### Tuning the band gap of AlGa5P6 (Pm) by share of Ga replaced by In

The aim is to find the share of Ga replaced by In at which the band gap of AlGa5P6 (Pm) reaches 0.996 eV, within 0.030 eV. This is determined by calculations with optB88-vdW in SIESTA. Structural relaxation preceded these calculations and was performed with PBE. No settings other than 0, 40, 60, 80 and 100 % are accessible to calculation.

A first calculation at 80 % gives a value of 0.849 eV. The result falls short of the target, but one run does not indicate the direction of change. A second run at 60 % gives 1.006 eV.

As this is within the tolerance of the target value, no further runs were made. The search required two runs. An interpolation between the runs gives about 61.3 % for exactly 0.996 eV.